## Finding the pressure at which Al5NiCuPt2 (P3m1) attains a chosen mean nearest-neighbour distance

This section concerns the pressure needed for the mean nearest-neighbour distance of Al5NiCuPt2 (P3m1) to reach 2.450 Å, within a tolerance of 0.001 Å. I ran PBEsol calculations in Quantum ESPRESSO 7.5 at successive settings. Calculations can be carried out only at the following settings: 0, 1.5, 3 and 4.5 GPa.

The initial calculation at 4.5 GPa resulted in 2.434 Å. It is known that pressure usually brings the atoms closer together. As my value so far was too low, I moved to 1.5 GPa, where the calculation gave 2.450 Å. This lies within the tolerance around the target of 2.450 Å, so I ended the search after two runs.